### Finding the right biaxial strain in the (110) plane for the maximum zone-centre phonon frequency without LO shift of Ba2ZrTiO6 (P4mm)

In this part we want to find the biaxial strain in the (110) plane at which the maximum zone-centre phonon frequency without LO shift of Ba2ZrTiO6 (P4mm) reaches 793 cm⁻¹, within 3 cm⁻¹. To answer this we ran calculations with PET-OMAD-S in UPET 0.3.1. The calculations could be done at -3, -2, -1 and 0 % only.

The run at -2 % comes out at 768 cm⁻¹.

Since this is too low and we do not yet know which way the value changes, we also ran 0 %, which gives 740 cm⁻¹.

The linear estimate from the last two runs is about -3.8 %. We used -3 %, the nearest available setting, which gives 792 cm⁻¹.

That is within the tolerance, so the search stops here.